# Search over share of B replaced by Al for a given volume per atom of BP (wurtzite)

Aim: find the share of B replaced by Al at which the volume per atom of BP (wurtzite) reaches 19.3 Å³, within 0.5 Å³. Calculations with PBE in the unnamed plane-wave code answer this. The choice of setting is limited to 0, 33.3, 50, 83.3 and 100 %.

At 50 %, the first run gives 15.9 Å³. The value so far is too low. A second run follows at 33.3 %, to see which way to go. Result: 14.4 Å³.

From the last two runs, a straight line puts the target at about 88 %. At 83.3 %, the closest setting, the run gives 19.1 Å³. This matches 19.3 Å³ within the tolerance. The search stops after three runs.

The table gives every run in sequence.

```
share replaced (%)	volume per atom (Å³)
50	15.9
33.3	14.4
83.3	19.1
```